# Finding the share of S replaced by Se that gives Cd2HgS3 (P3m1) a chosen volume per atom

At which share of S replaced by Se does the volume per atom of Cd2HgS3 (P3m1) come to 24.847 Å³, within 0.200 Å³? We determine this with PBEsol in the unnamed plane-wave code. The available settings are 0, 16.7, 66.7, 83.3 and 100 %, and no others.

A first calculation at 83.3 % gives 27.771 Å³. The result exceeds the target, but one run alone does not indicate the direction. A second run at 66.7 % gives 27.183 Å³. The last two runs, joined by a straight line, point to about 1 %. At 0 %, the nearest available setting, the result is 24.914 Å³. With this value inside the tolerance, no further run is needed.